Calculations with PBE, run in VASP 6.6.1, were used to find the biaxial strain in the (001) plane that brings the minimum direct gap of Ba2ZrTiO6 (Pmm2) to 2.85 eV, allowing a deviation of 0.01 eV. For this question the available runs cover -2.25, -1.5, -0.75 and 0 % only.

The first run, at 0 %, gives 2.73 eV.
The opening run sat at the end of the available range and fell short of the target. Only one direction is left to try, so −1.5 % follows, with a result of 2.85 eV.
This result lies within the tolerance, and the search ends.